Selection of a crystal with a required minimum direct gap from crystals of three elements

The question addressed here is which of 12 crystals of three elements reaches a minimum direct gap of 1.029 eV, with a tolerance of 0.100 eV. It is answered by calculating the minimum direct gap with r2SCAN in VASP 6.6.1, candidate by candidate. The crystal structures had been relaxed with PBE before these calculations were performed.

The following table lists the candidates together with their mean atomic mass, which is already known.

| candidate | structure | mean atomic mass (u) |
|---|---|---|
| Li2SO4 | P2_1/c | 15.71 |
| AlIn3As4 | P-43m | 83.89 |
| Ge2SnS3 | Cm | 60.02 |
| LiTaO3 | R3c | 47.18 |
| YGaN2 | P-4m2 | 46.66 |
| ScAl3N4 | P3m1 | 22.74 |
| Al2GaSb3 | Imm2 | 81.49 |
| MgCdS2 | P3m1 | 50.21 |
| MgGeO3 | C2/c | 28.99 |
| LaGaO3 | Imma | 51.33 |
| GaInN2 | R3m | 53.14 |
| Cd7Se2S5 | R3m | 78.94 |

For crystals of three elements, previous results show a tendency for the minimum direct gap to be smaller where the mean atomic mass is higher. This is used to guide the search.

The search begins with Ge2SnS3, for which the calculated minimum direct gap is 1.278 eV. Too high, so Cd7Se2S5 is tried next, with a higher mean atomic mass of 78.94 u. Its result is 0.999 eV. With this result inside the tolerance, the crystal sought has been found after two runs.